I tried to determine the pressure at which Co4AsC2Cl (P-6m2) reaches a lattice parameter c of 11.2383 Å, allowing a deviation of 0.0200 Å. All runs were done with PET-OMat-S in UPET. I could only run the calculations at 0, 2, 4 and 8 GPa.

My first run, at 0 GPa, gave 11.2825 Å.

Because pressure usually shortens the lattice parameters, and my value was too high, I tried 4 GPa next and obtained 11.0977 Å.

Between 0 GPa and 4 GPa the result passes the target, so I ran 2 GPa next. This gave 11.1905 Å.

Neither 0 GPa nor 2 GPa gives a result within the tolerance of the target, although the target of 11.2383 Å lies between their results and the two settings are neighbours. The best I could get was 11.2825 Å with 0 GPa. A straight line between the two results reaches the target at roughly 1.0 GPa.